**Adjusting thickness of a film with (001) faces to reach a target minimum direct gap in TiO2 (I4_1/amd)**

This search finds the thickness of a film with (001) faces that brings the minimum direct gap of TiO2 (I4_1/amd) to 1.888 eV, with a tolerance of 0.020 eV. All runs were done with PBE in VASP 6.6.1. Keep in mind that the calculations are available at 4.9, 7.3, 9.7 and 12.1 Å and at no other settings.

We start at 12.1 Å. This gives 1.778 eV.

Starting from an extreme setting, the first result was too low. Settings on that side are exhausted by definition, so we move inward to 7.3 Å. The result there is 1.874 eV. This falls inside the tolerance, so no further runs are needed. In total the search took two runs.